# Search of crystals of two elements by basal-plane Drude plasma energy

Task: among 17 crystals of two elements, find one with a basal-plane Drude plasma energy of 6.96 eV, within 0.20 eV. Each candidate is calculated in turn with PBE in VASP 6.6.1. Each candidate has a known Fermi velocity from earlier calculations. See the table.

```
candidate	mean Fermi velocity (×10⁵ m/s)
NbAl (I4_1/amd)	4.293
NiPd (NiAs type)	2.173
LiPd (WC type)	7.440
TiAl3 (I4/mmm)	4.544
LiAg (WC type)	9.932
In3Ag (P-6m2)	9.883
Al3Ag (P-6m2)	10.677
RhRu3 (R-3m)	5.481
TaGa2 (P6/mmm)	4.442
Ta2Ag (CdI2 type)	4.809
FeNi (I4_1/amd)	2.607
TlBi2 (P6/mmm)	10.180
NiPd (P4/nmm)	2.660
SnAs (I4mm)	12.689
Cu2Pt (I4/mmm)	7.738
VPt3 (I4/mmm)	3.016
MoSb (WC type)	5.028
```

The rule for crystals of two elements is simple. A higher Fermi velocity mostly comes with a higher basal-plane Drude plasma energy. So Fermi velocity guides the search. We begin with Al3Ag and get 8.73 eV. Too high. Next is LiPd, whose Fermi velocity is lower (7.440 ×10⁵ m/s). The result is 6.92 eV. This is the crystal we were looking for.